We look for the biaxial strain in the (001) plane that gives AlGa5P6 (Cm) a density of 3.71 g/cm³, within 0.01 g/cm³. Each run is a PBEsol calculation in ABINIT. Runs were possible at a fixed set of settings only. These were 0, +1.5, +3 and +4.5 %.

The search begins at +4.5 %, with a result of 3.64 g/cm³.

The search tries +3 % next and gets 3.71 g/cm³. The reason for this choice is simple. The value was too low, and stretching a crystal usually lowers its density.

That is within the tolerance, and the search ends.